The task is to pick out, from 14 crystals that contain titanium, one that has a minimum direct gap of 4.502 eV within 0.070 eV. We calculate the minimum direct gap for a single candidate at a time with WC, run in Quantum ESPRESSO 7.5. It is important to know that the atomic positions and cell shapes came from an earlier relaxation with r2SCAN. The following table lists the candidates together with their mean atomic mass, which is already known.

| candidate | structure | mean atomic mass (u) |
|---|---|---|
| BaTiTe3 | P3m1 | 113.6 |
| Ba3HfTi2O9 | P-3m1 | 55.3 |
| Ba2HfTiO6 | P4/mmm | 59.7 |
| Rb2TiCu2S4 | P4_2/mcm | 52.7 |
| BaTiS3 | P3m1 | 56.3 |
| Sr3HfTi2O9 | P-3m1 | 45.4 |
| BaSrTi2O6 | Cm | 41.7 |
| TiGeO4 | F-43m | 30.7 |
| HfTiO4 | Pmmm | 48.4 |
| ZrTiPb2O6 | P4/mmm | 64.9 |
| BaTi2SnO6 | Amm2 | 44.8 |
| TiGeN2O | Cc | 32.9 |
| BaTiO3 | P3m1 | 46.6 |
| Ti3Bi4O12 | I4/mmm | 61.7 |

Earlier results for crystals that contain titanium show that those with a higher mean atomic mass mostly have a smaller minimum direct gap, and we can use this to guide our choice.

1. For Rb2TiCu2S4, the first candidate, the result is 1.885 eV.
2. The result is too low. Following our rule, we turn to TiGeN2O, which has a lower mean atomic mass of 32.9 u, and obtain 2.690 eV.
3. This is too low, so we next try a crystal with a lower mean atomic mass: TiGeO4, whose mean atomic mass is 30.7 u. It gives 4.465 eV.

That is close enough to 4.502 eV, which makes this crystal the one we wanted. We needed three runs to find it.